## Target density of Fe2NiPt (Cmmm) and the strain along [001] under uniaxial stress that yields it

Calculations with PBE in VASP 6.6.1 determine at which strain along [001] under uniaxial stress the density of Fe2NiPt (Cmmm) comes to 12.08 g/cm³ within 0.01 g/cm³. The available settings are limited to -3, -2, -1 and 0 %.

The search begins at 0 %, which gives 11.88 g/cm³.

We know that stretching a crystal usually lowers its density. As the present value is too low, the search continues with −1 % and obtains 11.95 g/cm³.

A linear estimate from the last two runs places the target near −2.9 %. We run the closest available setting, −3 %, and obtain 12.08 g/cm³.

This value is within the tolerance, which ends the search.